Among 8 films that contain silicon, one with an ionisation energy of 6.00 eV, within 0.10 eV, was sought. The ionisation energy was calculated for one candidate at a time with SIESTA at the RPBE level. Structural relaxation had been performed with PBE before the calculations reported here.

Values of band gap from earlier calculations are collected below for all candidates.

\begin{tabular}{lrrr}
\hline
candidate & crystal structure & film & band gap (eV) \\
\hline
Sc2TiSiO7(010) & Cm & 13.2 Å & 3.70 \\
TiSiC2(11-20) & P6\_3mc & 6.4 Å & 0.71 \\
SiGe(11-20) & P3m1 & 6.0 Å, H-capped & 1.67 \\
Si3Ge2Sn(11-20) & P3m1 & 4.1 Å, H-capped & 2.19 \\
SnSiO4(100) & Pmn2\_1 & 9.0 Å & 0.21 \\
ZrSiO4(110) & I4\_1/amd & 7.1 Å & 4.03 \\
ZnSiN2(11-20) & P3m1 & 6.2 Å & 1.39 \\
SiO2(100) & C222\_1 & 4.4 Å & 5.53 \\
\hline
\end{tabular}

Among films that contain silicon, a larger band gap has mostly been found together with a higher ionisation energy in earlier results. The choice of the next candidate is guided by this. A first calculation for TiSiC2(11-20) gave 3.74 eV. The value falls short of the target. Accordingly, Sc2TiSiO7(010), whose band gap is larger at 3.70 eV, was calculated next and yielded 5.97 eV. For Sc2TiSiO7(010), 5.97 eV was obtained, which lies within the tolerance. The search was thus completed after two runs.